For CdF2 (fluorite), the question is at which share of Cd replaced by Ba the mean nearest-neighbour distance reaches 2.4395 Å, within 0.0200 Å. Calculations with LDA in Quantum ESPRESSO answer it one run at a time. The calculations can only be carried out at a fixed set of settings, namely 0, 25, 50, 75 and 100 %.

At 50 %, the starting point, the result is 2.3985 Å. Since the result lies below the target and one run says nothing about the trend, a second run follows at 75 %. The result is 2.4398 Å. The value now falls within the accepted range around the target, so the search is complete after two runs. If we interpolate between the runs, the setting for exactly 2.4395 Å comes out at about 74.8 %.